The defect formation energy of point defects in crystals that contain nitrogen: locating a target value

Exercise: which of 8 point defects in crystals that contain nitrogen has a defect formation energy of 1.921 eV, within 0.100 eV? The defect formation energy is calculated with SevenNet-l3i5+D3(BJ) in SevenNet, one candidate at a time. Start with what is known. Earlier calculations give the following outward shifts of the neighbours for the candidates.

```
candidate	crystal structure	defect	mean outward shift of neighbours (Å)
ZnN2O6	Pa-3	O vacancy, cell of 35 atoms	-0.07
ScInN2	P4/mmm	N vacancy (next to 4 In and 2 Sc), cell of 31 atoms	-0.02
YSc3InN5	Imm2	Sc vacancy (site 2 of 3), cell of 29 atoms	0.17
Ge3N4	P31c	N vacancy (site 4 of 4), cell of 27 atoms	-0.16
NaNO2	Imm2	Na vacancy, cell of 31 atoms	0.18
Al6GaInN8	Pm	N vacancy (site 4 of 8), cell of 31 atoms	-0.07
Al5GaN6	Cm	Ga-on-Al antisite (site 2 of 5), cell of 36 atoms	0.05
SiGeSnN4	Cc	N vacancy (site 2 of 4), cell of 27 atoms	-0.12
```

To choose, we look at earlier results for point defects in crystals that contain nitrogen. There, a higher defect formation energy mostly goes with a larger outward shift of the neighbours.

For the O vacancy in ZnN2O6, the first candidate, we get 1.309 eV. The value falls short of the target. Next is the N vacancy in ScInN2, with a larger outward shift of the neighbours, namely -0.02 Å. The calculation gives 1.603 eV. A straight line through the last two results puts the target at an outward shift of the neighbours of about 0.03 Å. Of the crystals left, the Ga-on-Al antisite in Al5GaN6 comes nearest, with 0.05 Å. It gives 1.911 eV. This is the crystal sought. We found it after three runs.